Cu3SbS4 (I-42m): setting the volume per atom by means of biaxial strain in the (001) plane

The question addressed here is which biaxial strain in the (001) plane gives Cu3SbS4 (I-42m) a volume per atom of 18.699 Å³, with a tolerance of 0.010 Å³. The answer is obtained from LDA calculations in CP2K 2026.2. The set of admissible settings is restricted to -0.75, 0, +0.75 and +1.5 %.

At 0 %, the starting point, the calculation returns 18.607 Å³. The present value is too low. As stretching a crystal usually gives it more volume, the appropriate next setting is +1.5 %. The calculation at this setting gives 18.787 Å³. Fitting a straight line to the two most recent runs gives an estimate of about +0.77 %. The nearest setting that can be used is +0.75 %, where the result is 18.699 Å³. The result matches the target within the tolerance, and the workflow stops after three runs.